The task is to determine the pressure that brings the energy of the first bright exciton of Sc2Ge2O7 (C2/m) to 5.59 eV within 0.02 eV. All runs use HSE06+BSE in VASP 6.6.1. Structural relaxation was done separately, with HSE06, prior to these calculations. Calculations can be carried out for 0, 3, 6, 9 and 12 GPa only, and at no other setting.

Run 1 at 0 GPa: 5.47 eV. The extreme setting used first gave a value below the target, so the search continues on one side only, with 3 GPa. The result is 5.60 eV. This is within tolerance of the target, and the search ends.